We ask at which biaxial strain in the (0001) plane the mean nearest-neighbour distance of Bi5SbTe6 (P3m1) reaches 3.079 Å, within 0.001 Å, and answer this with calculations using PBE+D3(BJ) in VASP 6.6.1. Runs are available at -1.5, -0.75, 0, +0.75 and +1.5 % and at no other settings.

We begin at +1.5 % and obtain 3.099 Å. The value so far is too high. Since stretching a crystal usually moves its atoms apart, the search moves to +0.75 %, which gives 3.092 Å. A linear estimate places the target at about -0.64 %. Taking the nearest available setting, -0.75 %, we obtain 3.079 Å. At -0.75 % the calculation yields 3.079 Å, close enough to 3.079 Å, so three runs suffice.